Which of 12 crystals of space group I-42d has a minimum optical phonon frequency of 35.81 cm⁻¹, within 5.00 cm⁻¹? Candidates are calculated one at a time with PET-OMAD-S+D3(BJ) using UPET.

Each candidate has a known volume per atom from previous calculations. The table shows these values.

```
candidate,volume per atom (Å³)
BeSnAs2,21.2
Zr2SiN4,12.2
ZnGeSb2,27.1
GaAlSb2,27.9
Hf2SiN4,11.9
MgSnN2,13.7
ZnGeAs2,21.7
MgGeN2,11.5
CdSiAs2,23.0
GaCuSe2,20.8
Be2SeS,15.0
CdSiP2,20.3
```

Candidates are chosen with one trend in mind. In earlier results for crystals of space group I-42d, those with a larger volume per atom mostly show a lower minimum optical phonon frequency.

The first candidate is GaCuSe2. Its minimum optical phonon frequency comes out as 54.88 cm⁻¹. The result is above the target. The next candidate should have a larger volume per atom. That is CdSiAs2, at 23.0 Å³, which gives 38.74 cm⁻¹. This crystal is the one that was searched for.